Finding a crystal with a set Fermi velocity among crystals that contain beryllium

Among 8 crystals that contain beryllium, one with a Fermi velocity of 7.0 ×10⁵ m/s is sought. The tolerance is 0.2 ×10⁵ m/s. Candidates are calculated one after another with WC in FLEUR. The crystal structures had been relaxed with PBEsol before these calculations.

The candidates and their known mean atomic mass are listed below.

| candidate | structure | mean atomic mass (u) |
|---|---|---|
| BeFeNiSi | F-43m | 37.9 |
| BeCo2Si | Heusler | 38.7 |
| BeTe | rock salt | 68.3 |
| BeCo2Ge | Heusler | 49.9 |
| BeNi | CsCl type | 33.9 |
| BePd | CsCl type | 57.7 |
| BeAu | CsCl type | 103.0 |
| BeTe | NiAs type | 68.3 |

The choice of candidates is guided by earlier results. For crystals that contain beryllium, those with a higher mean atomic mass mostly have a higher Fermi velocity.

1. BeCo2Ge is calculated first. It gives 2.9 ×10⁵ m/s.
2. Too low a value calls for a higher mean atomic mass. The next candidate is BeTe (rock salt), at 68.3 u. The result is 6.9 ×10⁵ m/s.

The result matches the target of 7.0 ×10⁵ m/s within the tolerance. The search ends with this crystal.